Goal: among 13 crystals that contain aluminium, one with an elastic constant C11 of 100.5 GPa, within 9.0 GPa. Candidates run one by one with SevenNet-0 in SevenNet 0.13.0. Mean nearest-neighbour distance for each candidate, from earlier calculations:

```
candidate           mean nearest-neighbour distance (Å)
Rb2Al2SO3 (R-3m)                                   2.23
AlCoCu (P3m1)                                      2.51
YAlN2 (P4/mmm)                                     2.30
AlIn2Bi3 (P3m1)                                    2.90
TiAl12 (Im-3)                                      2.73
Al4Ni3Cu (P4/mmm)                                  2.51
AlCoAgRu (F-43m)                                   2.66
Al2Tl2SO3 (R-3m)                                   2.21
AlAuTe2 (R3m)                                      2.66
TaAl5CuMo (P4/mmm)                                 2.72
La3AlO6 (R-3)                                      2.12
NbAlMoC (P-6m2)                                    2.32
Zn2Al3InO8 (R-3m)                                  1.97
```

In earlier results for crystals that contain aluminium, the elastic constant C11 is mostly lower when the mean nearest-neighbour distance is larger. This is used to pick candidates. The first candidate, Zn2Al3InO8, gives 281.7 GPa. This is too high, so a crystal with a larger mean nearest-neighbour distance is taken next: AlCoCu, whose mean nearest-neighbour distance is 2.51 Å. It gives 226.1 GPa. To bring the result down, TiAl12 was tried, having a larger mean nearest-neighbour distance of 2.73 Å. It gives 102.4 GPa. This crystal meets the target of 100.5 GPa within tolerance. Search ends.